# A crystal with a set effective hole mass, chosen from crystals that contain nitrogen

The task is to find, among 13 crystals that contain nitrogen, a crystal whose effective hole mass lies within 0.040 mₑ of 0.407 mₑ. Candidates are calculated one after the other with r2SCAN in the unnamed code. All structures used here had first been relaxed with PBEsol.

Earlier calculations give the following minimum direct gap for each of the candidates.

```
candidate     structure  minimum direct gap (eV)
AlGa2BN4           P3m1                      3.3
MgGeN2             R-3m                      3.5
Sc3InN4            C2/m                      1.8
AlGa4N5             R3m                      2.5
YGa2InN4           P3m1                      1.1
YSc3Al2N6          C2/m                      0.9
Sc2GaIn2N5          R3m                      1.9
Sc3Al2BN6          C2/m                      0.5
Ga3In2AsN4           P1                      0.6
ZrHf2N4             R3m                      1.3
Si3N4              P31c                      5.4
Sc3GaN4            C2/m                      1.7
Mg4Si2GeSnN8         P1                      3.4
```

Among crystals that contain nitrogen, a larger minimum direct gap has mostly gone with a larger effective hole mass in earlier results, and the search uses this as a guide. Starting with MgGeN2, the calculation gives 0.683 mₑ. The result is too high. Turning to a smaller minimum direct gap, the next candidate is AlGa4N5 (2.5 eV), which gives 0.476 mₑ. The last two results, joined by a straight line, point to a minimum direct gap of about 2.2 eV. Running Sc2GaIn2N5 (1.9 eV), the nearest remaining, gives 0.471 mₑ. With the value too high, a candidate with a smaller minimum direct gap follows. Sc3GaN4, whose minimum direct gap is 1.7 eV, gives 0.489 mₑ. Contrary to the rule of thumb, Sc3GaN4 lies further from the target, which shows that the minimum direct gap alone does not decide the result. The search goes on. With the value too high, a candidate with a smaller minimum direct gap follows. ZrHf2N4, whose minimum direct gap is 1.3 eV, gives 0.635 mₑ. For ZrHf2N4, the value moved away from the target. The minimum direct gap is evidently not the only factor, and the search continues. With the value too high, a candidate with a smaller minimum direct gap follows. Sc3Al2BN6, whose minimum direct gap is 0.5 eV, gives 0.447 mₑ. The crystal therefore meets the condition, and no further candidates need to be checked.